We want the thickness of a film with (100) faces at which Ag2S3 (Fdd2) has an ionisation energy of 5.64 eV. A deviation of up to 0.01 eV is acceptable. The calculations use LDA in VASP 6.6.1. Before these calculations, all structures had been relaxed with r2SCAN. Only the settings 6, 9, 12 and 15 Å are open to us.

We begin at 9 Å. The result is 5.71 eV. We are above the target. To learn the direction, a second run is needed. At 15 Å it gives 5.52 eV. The target is bracketed by 9 Å and 15 Å. A run at 12 Å, inside that range, gives 5.64 eV. This falls within the tolerance. No further runs are needed.